We ask which of 8 crystals that contain indium has a phonon-limited resistivity at 300 K of 18.55 μΩ cm, within 0.60 μΩ cm. The phonon-limited resistivity at 300 K is calculated with r2SCAN in the unnamed code, one candidate at a time. Each candidate's Fermi velocity is known from earlier calculations. These values are shown below.

| candidate | structure | mean Fermi velocity (×10⁵ m/s) |
|---|---|---|
| InTe | rock salt | 9.65 |
| InAuSn | half-Heusler | 11.23 |
| Ta3In | P4/mmm | 4.02 |
| InNiAu2 | P4/mmm | 5.60 |
| In2Ir | P4/mmm | 8.61 |
| InAg3 | I4/mmm | 13.44 |
| InPt3 | Cu3Au type | 4.15 |
| InNiSb | half-Heusler | 7.58 |

The choice of candidates is guided by earlier results for crystals that contain indium, in which a higher Fermi velocity usually came with a lower phonon-limited resistivity at 300 K.

The search starts with In2Ir, whose phonon-limited resistivity at 300 K is found to be 9.88 μΩ cm. Being below the target, this result leads us to InNiAu2, which has a lower Fermi velocity of 5.60 ×10⁵ m/s. The calculation returns 18.46 μΩ cm. Since this result falls within the tolerance, this is the crystal that was sought, found after two runs.